A search by density among crystals of space group Imma that contain sulfur

We search 11 crystals of space group Imma that contain sulfur for a density of 6.6 g/cm³, within 0.2 g/cm³. The calculations use PBEsol in the unnamed code. One candidate is done at a time.

The mean atomic mass of each candidate is already known:

| candidate | mean atomic mass (u) |
|---|---|
| Ca3GeS | 45 |
| HfWS4 | 82 |
| HfSnS4 | 71 |
| PtSnS4 | 74 |
| MgZnSiS4 | 35 |
| WSnS4 | 72 |
| PbSnS2 | 98 |
| SnSeS | 77 |
| VS2 | 38 |
| KBiS2 | 78 |
| Y2Cu2SeSO2 | 56 |

The choice rests on earlier results for crystals of space group Imma that contain sulfur. In these, the mean atomic mass and the density mostly rise together.

The search begins with SnSeS, whose density is 5.1 g/cm³.

Since the result is too low, the next candidate has a higher mean atomic mass. This is PbSnS2, with 98 u. Its result: 6.6 g/cm³.

The result is within the tolerance. The search ends with this crystal.